At which pressure does the change in volume per atom of Al2Au (antifluorite) reach −3.3 %, within 0.3 %? We answer this with a series of PBEsol calculations in VASP. Because the runs could be performed only at 4, 8, 12 and 16 GPa, the search for the wanted value is restricted to these settings.

The first run, at 8 GPa, gives −5.9 %. The value is too low. Because one run cannot indicate the direction, a second one at 16 GPa is needed, and it gives −10.2 %. Drawing a straight line through the last two results places the target near 3.2 GPa. The run at 4 GPa, the nearest possible setting, gives −3.2 %. That is close enough to the target of −3.3 %, and the search is complete after three runs.